# Search over the biaxial strain in the (100) plane for a desired mean nearest-neighbour distance of TiVSi4 (F222)

This search looks for the biaxial strain in the (100) plane that brings the mean nearest-neighbour distance of TiVSi4 (F222) to 2.503 Å, with a tolerance of 0.003 Å, using PET-OMAD-S calculations run in UPET 0.3.1. We were able to run the calculations at -2, -1, 0, +1 and +2 %, and at no other settings.

The initial setting is 0 %, and it gives 2.486 Å.

With the value too low, the choice of the next setting follows from the fact that stretching a crystal usually moves its atoms apart. Accordingly, +1 % is tried next, and it yields 2.502 Å.

The search is therefore complete after two runs.